Finding the strain along [001] under uniaxial stress that gives Ni5Pt (Cmmm) a chosen density

Target: a density of 11.42 g/cm³ ± 0.01 g/cm³ for Ni5Pt (Cmmm). Setting varied: strain along [001] under uniaxial stress. Method: PBE, run in VASP. Only the settings -2, -1, 0, +1 and +2 % are available for runs.

First run: 0 %, giving 11.50 g/cm³. The result so far is too high. As stretching a crystal usually lowers its density, the search moves to +1 %, which yields 11.46 g/cm³. Drawing a straight line through the last two results puts the target near +2.0 %. The run at +2 %, the nearest setting, gives 11.43 g/cm³. The target 11.42 g/cm³ is met within the tolerance, and the search ends.